**Selecting from crystals that contain oxygen by Young's modulus**

Target: a Young's modulus of 112 GPa, within 6 GPa. Candidates: 13 crystals that contain oxygen. Method: PBEsol in VASP 6.6.1, one candidate per run. The table lists the formation energy of each candidate, taken from earlier calculations.

| candidate | structure | formation energy (eV/atom) |
|---|---|---|
| ZrHfN2O | I4mm | -2.29 |
| BaZnC2O6 | R-3m | -1.90 |
| YbYAl2O6 | P-3m1 | -3.40 |
| Y2O3 | R-3c | -3.65 |
| LiSnBO4 | I-4 | -2.07 |
| MgTiO3 | R-3 | -3.08 |
| BPO4 | I-4 | -2.42 |
| Cs2Rb2Br2O | I4/mmm | -1.48 |
| ZrHf2Si4SnO16 | P-4m2 | -3.03 |
| SrNiO2 | P4/mmm | -1.86 |
| YInO3 | R32 | -2.63 |
| La4SeSO4 | C2/m | -3.21 |
| Y2AlGaO6 | P-6m2 | -3.10 |

The choice follows a trend from earlier results for crystals that contain oxygen: where the formation energy is higher, the Young's modulus is mostly lower. A first calculation, for Y2O3, gives 169 GPa. This is too high, so a crystal with a higher formation energy is next: Y2AlGaO6, with -3.10 eV/atom. It gives 209 GPa. The result for Y2AlGaO6 moved away from the target, against the rule of thumb. So formation energy is not all that counts. The search goes on. Since the value is too high, we try ZrHfN2O. Its formation energy of -2.29 eV/atom is higher. The result is 114 GPa. It meets the target within the tolerance. The search ends after three runs.